## Setting the minimum optical phonon frequency of Mg2Sn (antifluorite) by biaxial strain in the (001) plane

At which biaxial strain in the (001) plane does the minimum optical phonon frequency of Mg2Sn (antifluorite) reach 169.8 cm⁻¹, within 0.5 cm⁻¹? PET-OMat-S calculations in UPET 0.3.1 are used to find out. Runs are available only at -1, 0, +1 and +2 %.

The first run, at 0 %, gives 174.1 cm⁻¹. The value exceeds the target. With a single point the direction is unknown, so the next run is at +1 %, giving 169.6 cm⁻¹. This meets the target of 169.8 cm⁻¹ within the allowed deviation. No further runs are needed. Interpolation gives about +0.96 % as the setting for exactly 169.8 cm⁻¹.